Which of these 14 crystals of space group I-42d has an elastic constant C13 of 34.4 GPa? We accept anything within 3.0 GPa and check candidates one by one with PET-MAD-S 1.6 calculations in UPET. From earlier calculations, we already know the mean nearest-neighbour distance of each candidate:

| candidate | mean nearest-neighbour distance (Å) |
|---|---|
| GeSiC2 | 1.914 |
| CdSiAs2 | 2.438 |
| CdSnAs2 | 2.637 |
| CdPbP2 | 2.585 |
| TlAgS2 | 2.549 |
| LiGaS2 | 2.321 |
| TlCuTe2 | 2.659 |
| GaCuSe2 | 2.417 |
| CdSnP2 | 2.538 |
| CuSiP2 | 2.253 |
| SiSnC2 | 1.976 |
| CdSnSb2 | 2.827 |
| BeGeAs2 | 2.306 |
| SiPbC2 | 2.000 |

For crystals of space group I-42d, earlier results suggest that a larger mean nearest-neighbour distance mostly goes with a lower elastic constant C13. That tells us which candidate to try. The first candidate is GeSiC2, which gives 117.7 GPa. The result exceeds the target, so a larger mean nearest-neighbour distance is needed. CdSnAs2 has 2.637 Å and gives 44.9 GPa. Linearly, the last two results point to a mean nearest-neighbour distance near 2.741 Å. The closest candidate still open is TlCuTe2 at 2.659 Å, which gives 38.7 GPa. The result exceeds the target. The next choice, CdSnSb2, has a larger mean nearest-neighbour distance of 2.827 Å and gives 33.9 GPa. That matches the target of 34.4 GPa, and we can stop after four runs.